Target: a density of states near the Fermi level of 1.273 states/eV per atom ± 0.020 states/eV per atom for PtIr (R-3m). Setting varied: biaxial strain in the (10-10) plane. Method: PBEsol in VASP. Runs are available only at -1.5, 0, +1.5 and +3 %.

A first calculation at 0 % yields 1.315 states/eV per atom. Too high, but one run gives no direction. A second run at -1.5 % yields 1.234 states/eV per atom. The search ends without a match. Results for -1.5 % and 0 %, adjacent settings, lie on either side of 1.273 states/eV per atom, both outside the tolerance. The nearest is -1.5 % at 1.234 states/eV per atom. Interpolating linearly gives about -0.8 %.